This search goes through 12 films that contain indium looking for a surface energy of 0.66 J/m² (tolerance 0.05 J/m²). Each candidate is calculated on its own, using PET-OMat-S in UPET. Earlier calculations give the mean nearest-neighbour distance for all candidates, collected in this table.

\begin{tabular}{lrrr}
\hline
candidate & crystal structure & film & mean nearest-neighbour distance (Å) \\
\hline
InAu2BiSb2(11-20) & R3m & 7.0 Å & 2.769 \\
MgIn3(100) & I4/mmm & 9.2 Å & 3.235 \\
InAlN2(100) & Pna2\_1 & 8.6 Å & 1.907 \\
InAs(110) & zinc blende & 10.7 Å & 2.667 \\
AlGa2InSb4(11-20) & R3m & 8.8 Å & 2.707 \\
GaInP2(110) & I-42d & 4.0 Å & 2.374 \\
Y2ScInN4(110) & P4mm & 11.9 Å & 2.285 \\
AlGaIn3P5(010) & Cm & 6.0 Å & 2.432 \\
InI(001) & Cmcm & 7.0 Å & 3.205 \\
Al3In2SbAs4(11-20) & R3m & 8.5 Å & 2.523 \\
AlInAsP(11-20) & R3m & 6.1 Å & 2.429 \\
Zr2InCo2(100) & P4/mbm & 7.1 Å & 2.590 \\
\hline
\end{tabular}

Among films that contain indium, a larger mean nearest-neighbour distance mostly goes with a lower surface energy in earlier results. We use that to guide the choice. We started with AlGa2InSb4(11-20). Its surface energy comes out at 0.42 J/m². Below target. Next is Al3In2SbAs4(11-20), with a smaller mean nearest-neighbour distance (2.523 Å). Result: 0.50 J/m². The linear estimate points to a mean nearest-neighbour distance of about 2.155 Å. Closest among the rest is Y2ScInN4(110), with 2.285 Å. Result: 0.83 J/m². Drawing a straight line through the two latest points suggests a mean nearest-neighbour distance near 2.408 Å. So next is AlInAsP(11-20) (2.429 Å): 0.67 J/m². This one fits 0.66 J/m² within the tolerance, so the search ends here after four runs.